**Finding the biaxial strain in the (001) plane for a set strain normal to the plane in Si3Ge2Sn (Imm2)**

At which biaxial strain in the (001) plane does the strain normal to the plane of Si3Ge2Sn (Imm2) come to -0.4 %, within 0.1 %? Calculations with PBE in VASP 6.6.1 answer this. Runs are possible at -1, -0.5, +0.5 and +1 % only.

The initial setting is -1 %, and the result is 0.8 %. The current value is too high. It is known that a crystal that is stretched in a plane usually gets thinner across it. This points the search to +0.5 %, and the run there gives -0.4 %. The value falls within the tolerance of the target, which ends the search.